## Screening crystals that contain tungsten for a given mean nearest-neighbour distance

The aim is to find, among 10 crystals that contain tungsten, a crystal whose mean nearest-neighbour distance is 2.6569 Å within 0.0200 Å. Each candidate is calculated in turn with MACE-MPA-0 in MACE. The table gives the mean atomic mass, already known, for every candidate.

| candidate | mean atomic mass (u) |
|---|---|
| Cs2WCl6 (Fm-3m) | 73.60 |
| Co2WMo (Cmmm) | 99.41 |
| Ta2WSi4Ge (Pmm2) | 91.34 |
| TiNb2WC4 (P3m1) | 58.20 |
| ZrTa3WC5 (Cm) | 87.80 |
| HfW2CN2 (I4/mmm) | 97.70 |
| CaMg2WO6 (P2_1/c) | 36.85 |
| Hf3WO8 (Pmmm) | 70.61 |
| AlW (Cmm2) | 105.41 |
| Ta2Al12WMo (Pmmm) | 60.34 |

For crystals that contain tungsten, earlier results show that the mean nearest-neighbour distance is mostly larger when the mean atomic mass is higher, so the next candidate is chosen with that in mind. Calculated first, Hf3WO8 gives a mean nearest-neighbour distance of 2.1871 Å. Too low, so the search moves to a higher mean atomic mass. AlW, at 105.41 u, gives 2.6595 Å. Its result matches the target of 2.6569 Å within the tolerance, and the search stops after two runs.